This section determines the strain along [111] under uniaxial stress at which the volume per atom of CrSi (P2_13) equals 11.817 Å³ to within 0.004 Å³, using PBEsol calculations in VASP. The set of settings at which runs are possible is limited to 0, +0.5, +1 and +1.5 %.

A first calculation at 0 % gives 11.756 Å³. The current value is too low. It is known that stretching a crystal usually gives it more volume. The search therefore moves to +1 %, which yields 11.815 Å³. The target, 11.817 Å³, is thus reached within the tolerance after two runs.